Screening of arsenic-doped crystals for a target maximum gap near the Fermi level

Which of 14 arsenic-doped crystals has a maximum gap near the Fermi level of 0.38 eV, within 0.06 eV, is determined by calculating the maximum gap near the Fermi level for one candidate at a time with PBE in GPAW 26.7.0. The change in volume per atom of each candidate is known from earlier calculations and is listed below.

```json
[
  {"candidate": "ZnCdTeSe", "crystal structure": "R3m", "defect": "As-doped, cell of 28 atoms", "change in volume (%)": -0.1},
  {"candidate": "ZnBeS2", "crystal structure": "P3m1", "defect": "As-doped, −3% biaxial strain in the (0001) plane, cell of 36 atoms", "change in volume (%)": 0.7},
  {"candidate": "SiC", "crystal structure": "wurtzite", "defect": "As-doped, +1.5% biaxial strain in the (0001) plane, cell of 36 atoms", "change in volume (%)": 1.7},
  {"candidate": "Cs3TeF", "crystal structure": "Pm-3m", "defect": "As-doped, cell of 35 atoms", "change in volume (%)": -0.2},
  {"candidate": "Si", "crystal structure": "diamond", "defect": "As-doped, cell of 32 atoms", "change in volume (%)": 0.0},
  {"candidate": "ZnS", "crystal structure": "wurtzite", "defect": "As-doped, cell of 36 atoms", "change in volume (%)": 0.9},
  {"candidate": "NaLi2PS4", "crystal structure": "I-4", "defect": "As-doped, cell of 32 atoms", "change in volume (%)": 1.1},
  {"candidate": "Cd2SeS", "crystal structure": "P-4m2", "defect": "As-doped, cell of 32 atoms", "change in volume (%)": -0.1},
  {"candidate": "Si5Ge", "crystal structure": "C2/m", "defect": "As-doped, cell of 24 atoms", "change in volume (%)": -0.3},
  {"candidate": "ZnSe", "crystal structure": "wurtzite", "defect": "As-doped, +2% biaxial strain in the (0001) plane, cell of 36 atoms", "change in volume (%)": 0.1},
  {"candidate": "Pb2SeS", "crystal structure": "R-3m", "defect": "As-doped, cell of 28 atoms", "change in volume (%)": -1.2},
  {"candidate": "CsLi3S2", "crystal structure": "P-3m1", "defect": "As-doped, cell of 36 atoms", "change in volume (%)": 1.5},
  {"candidate": "SiGe", "crystal structure": "P2_1/m", "defect": "As-doped, −1.2% biaxial strain in the (001) plane, cell of 32 atoms", "change in volume (%)": 0.6},
  {"candidate": "InP", "crystal structure": "zinc blende", "defect": "As-doped, cell of 32 atoms", "change in volume (%)": 0.7}
]
```

For arsenic-doped crystals, earlier results indicate that the maximum gap near the Fermi level is mostly larger where the change in volume per atom is larger. Candidates are chosen accordingly. The first candidate is As-doped ZnCdTeSe, with a calculated maximum gap near the Fermi level of 0.66 eV. A smaller change in volume per atom is sought because the last value is too high. The candidate As-doped Si5Ge (-0.3 %) is taken and gives 0.36 eV. The crystal sought is thereby found, and no further candidates are examined.